A search was made for the biaxial strain in the (001) plane at which the band gap of WSiO5 (Pm) equals 4.28 eV to within 0.01 eV, using GLLB-SC as implemented in GPAW 26.7.0. Before the calculations, the structures were relaxed with PBEsol. Calculations are available only at 0, +0.5, +1 and +1.5 %, so the search is confined to these settings.

The value obtained at 0 %, the starting point, is 4.31 eV.

With the first run placed at one end of the range of settings and its result too high, the remaining candidates all lay on one side, and the following run, at +0.5 %, gave 4.24 eV. The neighbouring settings 0 % and +0.5 % enclose the target of 4.28 eV, yet both results miss it by more than the tolerance. The best available choice is therefore 0 %, which gives 4.31 eV. A straight line between the two results meets the target near +0.21 %.